This section locates the strain along [0001] under uniaxial stress at which the calculated basal-plane lattice thermal conductivity at 300 K of SiO2 (P3_121) equals 3.22 W/(m K), within 0.04 W/(m K). All runs use PBEsol in VASP 6.6.1. No setting other than 0, +1.2, +2.4 and +3.6 % can be sampled.

The search begins at 0 %, with a result of 4.04 W/(m K). The opening run at the edge of the range produced a value that is too high. With one side excluded, the search continues at +1.2 %, which yields 3.75 W/(m K). The last two results, joined by a straight line, meet the target at roughly +3.4 %. At +3.6 %, the nearest setting, the calculation yields 3.20 W/(m K). The search is complete after three runs, since this value matches the target within the tolerance.